### Adjusting strain along [111] under uniaxial stress to obtain a given transverse strain for AlAs (zinc blende)

This section determines the strain along [111] under uniaxial stress at which AlAs (zinc blende) attains a transverse strain of 0.281 %, within 0.030 %, using GFN1-xTB calculations carried out in tblite 0.8.0. Calculations are available at -1, -0.5, +0.5 and +1 % and at no other settings.

Starting at +1 % gives a value of -0.266 %. So far the result is too low. It is known that a crystal that is stretched in one direction usually shrinks across it, and this points the search toward +0.5 %. The value there is -0.143 %.

Drawing a straight line through the two latest points, one expects the target at roughly -1.22 %. At -1 %, the nearest setting available, the calculation gives 0.268 %. Here the result agrees with the target of 0.281 % to within the tolerance, and the search closes after three runs.